Finding the pressure that gives Li2TaSbO6 (P4/m) a chosen minimum direct gap

Here the pressure serves as the setting to be tuned. The goal is a minimum direct gap of 2.44 eV for Li2TaSbO6 (P4/m), within 0.01 eV, as calculated with PBE in CP2K. The calculations are available only at the following settings: 0, 3, 6 and 12 GPa.

The initial setting is 0 GPa. It gives 2.31 eV.

The first run was made at an extreme setting. Its result was too low. This left only the settings on one side as candidates. The next choice was 3 GPa, which gave 2.38 eV.

Following a straight line through the two latest results, the target should lie near 5.6 GPa. The run is made at 6 GPa and yields 2.44 eV.

The result meets the target of 2.44 eV within the tolerance. No further run is needed, and the search ends after three runs.